### Setting the volume per atom of Sr2HfTiO6 (P4/mmm) by adjusting the strain along [100] under uniaxial stress

At what strain along [100] under uniaxial stress does Sr2HfTiO6 (P4/mmm) reach a volume per atom of 12.926 Å³, to within 0.006 Å³? Calculations with r2SCAN in VASP answer this. Only the settings -1, -0.5, 0, +0.5 and +1 % are available for runs.

We start at +0.5 %, which gives 12.944 Å³.

The current value is too high. It is known that stretching a crystal usually gives it more volume, so 0 % is the sensible next step. The run at 0 % gives 12.912 Å³. The target of 12.926 Å³ sits between the values for the adjacent settings 0 % and +0.5 %, and neither lies within the tolerance. The search therefore stops with no setting found. The best of the two is 0 %, at 12.912 Å³, and linear interpolation suggests the target would be reached at about +0.22 %.